Selecting among crystals that contain boron by their bulk moduli

Among 9 crystals that contain boron, I look for a bulk modulus of 97.02 GPa within 6.00 GPa. Each candidate is calculated in turn with PET-OMat-S in UPET 0.3.1. For each candidate, earlier calculations provide the formation energy, which I list below.

```
candidate  structure  formation energy (eV/atom)
AlFe3B         Pm-3m                     -0.1467
ScFe3B2       P6/mmm                     -0.4260
InBPN           P3m1                     -0.1636
Al2GaB3N6       P31m                     -0.8110
BaB6           Pm-3m                     -0.3975
Fe3CoB4       C222_1                     -0.3610
AlGa2B2P5        R3m                     -0.2224
GaBAsP          Pmm2                     -0.0767
Al2Ga3BN6       P3m1                     -0.8099
```

I guide the selection by a trend seen in earlier results for crystals that contain boron: a higher formation energy mostly comes with a lower bulk modulus. A first calculation for Fe3CoB4 yields 255.46 GPa. Too high. A crystal with a higher formation energy comes next, namely AlFe3B at -0.1467 eV/atom, which gives 167.90 GPa. The value lies above the target, so I select GaBAsP, with a higher formation energy of -0.0767 eV/atom. I find 98.45 GPa. This crystal is the one sought, as its value is close enough to 97.02 GPa to meet the tolerance.